# How the strain along [001] under uniaxial stress was adjusted to set the static permittivity of Sr2TaGaO6 (I4/m)

Our goal was a static permittivity of 30.5, within 0.2, for Sr2TaGaO6 (I4/m). The question was which strain along [001] under uniaxial stress gave this, and we found out by calculation with PBEsol in VASP. We restricted ourselves to -3, -2, -1 and 0 %, because no calculations could be carried out at any other setting.

The first run, at 0 %, gave 27.1. We had started at one end of the range, and the result there was already too low. Because no setting lay further out on that side, the search could only continue in the other direction. The next run used -1 % and returned 27.4. We had moved the right way but not far enough. The next run, further on at -2 %, gave 28.5. From the last two points, a straight line gave about -3.8 % for the target. The nearest available setting was -3 %. It gave 30.4. This was within the tolerance, so the search stopped here.

The following table summarizes each run described above, from the first to the last.

```
strain (%)  static relative permittivity
0                                   27.1
-1                                  27.4
-2                                  28.5
-3                                  30.4
```